A target longitudinal speed of sound among crystals that contain bromine

Among 14 crystals that contain bromine, we looked for one with a longitudinal speed of sound of 3.48 km/s, allowing 0.06 km/s, and evaluated the candidates one by one with PBEsol in Quantum ESPRESSO.

From earlier calculations, the candidates have the following values of mean nearest-neighbour distance.

```
candidate         structure  mean nearest-neighbour distance (Å)
KNa3Br4               Pm-3m                                3.061
TlBr              rock salt                                3.270
Na2BrCl              P4/mmm                                2.891
RbCdBr3    cubic perovskite                                2.957
LiBr              NiAs type                                2.703
RbKBr2               P4/mmm                                3.349
Na2IBr               P4/mmm                                3.094
Cs2IBr              Heusler                                3.798
Cs2BrCl             Heusler                                3.599
K2CuBr4              P4/mmm                                2.673
Rb3KBr4               Pm-3m                                3.387
Na3LiBr4              Pm-3m                                2.914
CuBr            zinc blende                                2.416
KAg3Br4               Pm-3m                                2.929
```

In earlier results for crystals that contain bromine, the longitudinal speed of sound was mostly lower where the mean nearest-neighbour distance was larger. The search uses this as a guide.

The first candidate is RbCdBr3, whose longitudinal speed of sound comes out as 3.21 km/s. As this falls short of the target, we moved to LiBr, a crystal with a smaller mean nearest-neighbour distance (2.703 Å), which gives 3.77 km/s. A straight line through the last two results puts the target at a mean nearest-neighbour distance of about 2.835 Å. Of the remaining candidates, Na2BrCl (2.891 Å) comes nearest, and it gives 3.91 km/s. The result for Na2BrCl moved away from the target, against the rule of thumb, so the mean nearest-neighbour distance is clearly not all that counts. We continued the search nonetheless. Since the result is too high, we chose KAg3Br4, whose mean nearest-neighbour distance is larger at 2.929 Å, and obtained 3.06 km/s. Since the result is too low, we chose Na3LiBr4, whose mean nearest-neighbour distance is smaller at 2.914 Å, and obtained 3.49 km/s. The target, 3.48 km/s, is thus matched within the tolerance, and the search ends with this crystal after five runs.